## Finding the share of Co replaced by Rh at which Co3Ir (Pmm2) reaches a target density

Target: a density of 14.664 g/cm³ for Co3Ir (Pmm2), with a tolerance of 0.090 g/cm³. We vary the share of Co replaced by Rh and calculate each case with PBE in VASP. The settings we can actually compute are 0, 33.3, 66.7 and 100 %, and no others.

The first run, at 33.3 %, gives 13.543 g/cm³. The value falls short, but one run gives no direction. At 0 % we get 12.851 g/cm³.

Fit a straight line to the last two results and the target lands at roughly 87 %. At 100 %, the nearest setting, we get 14.649 g/cm³. That lands within the tolerance around the target 14.664 g/cm³, and we stop.